### Which of the crystals of space group P6_3/mmc meets the minimum direct gap target

Among 13 crystals of space group P6_3/mmc, one with a minimum direct gap of 1.71 eV, within 0.06 eV, is sought. Each candidate gets its own MS2 calculation in VASP 6.6.1. Candidates with their known mean atomic mass:

<table>
<tr><th>candidate</th><th>mean atomic mass (u)</th></tr>
<tr><td>Li3As</td><td>23.94</td></tr>
<tr><td>Li3N</td><td>8.71</td></tr>
<tr><td>MgWN2</td><td>59.04</td></tr>
<tr><td>Si</td><td>28.09</td></tr>
<tr><td>Li3P</td><td>12.95</td></tr>
<tr><td>BaLiAs</td><td>73.06</td></tr>
<tr><td>BaLiBi</td><td>117.75</td></tr>
<tr><td>BaO</td><td>76.66</td></tr>
<tr><td>MgMoN2</td><td>37.07</td></tr>
<tr><td>ScN</td><td>29.48</td></tr>
<tr><td>C</td><td>12.01</td></tr>
<tr><td>Li3Bi</td><td>57.45</td></tr>
<tr><td>BaLiSb</td><td>88.68</td></tr>
</table>

The choice follows earlier results for crystals of space group P6_3/mmc: those with a higher mean atomic mass mostly have a smaller minimum direct gap.

ScN is calculated first and gives 1.48 eV.

Since the value is too low, Li3As is tried next for its lower mean atomic mass of 23.94 u. It gives 2.38 eV.

Since the value is too high, Si is tried next for its higher mean atomic mass of 28.09 u. It gives 1.69 eV.

This is the crystal sought, and the search ends.